**Pressure as a handle on the density of La2MnAlO6 (P4/mmm)**

The question here is which pressure brings the density of La2MnAlO6 (P4/mmm) to 6.608 g/cm³, with a tolerance of 0.020 g/cm³. The runs were done with CHGNet 0.3.0 in the chgnet package. We can run the calculations at 0, 4, 8 and 12 GPa, and at no other settings.

The first run, at 0 GPa, gives 6.482 g/cm³. So far the result is too low, and pressure raises the density. That points to 8 GPa as the next setting. It gives 6.741 g/cm³. From the last two runs, a linear estimate places the target at about 3.9 GPa. At 4 GPa, the nearest available setting, we obtain 6.616 g/cm³. That is within the tolerance, which ends the search after three runs.